The task is to find the pressure at which the static permittivity of Cs2LiYCl6 (Fm-3m) reaches 7.2, to within 0.4. Calculations with PBE in the unnamed code are used to answer it. Runs are limited to 0, 1.5, 3 and 6 GPa, and no intermediate settings are available.

The first run, at 0 GPa, gives 14.3. Because the first setting was at the edge of the range and its value was too high, the remaining settings all lie in one direction. 1.5 GPa follows and returns 9.5. The last step went the right way but not far enough, so the next run was at 3 GPa. It gives 8.2. The step helped but did not go far enough. The next run, at 6 GPa, gives 7.2. The result is within tolerance of the target of 7.2, and the search closes here.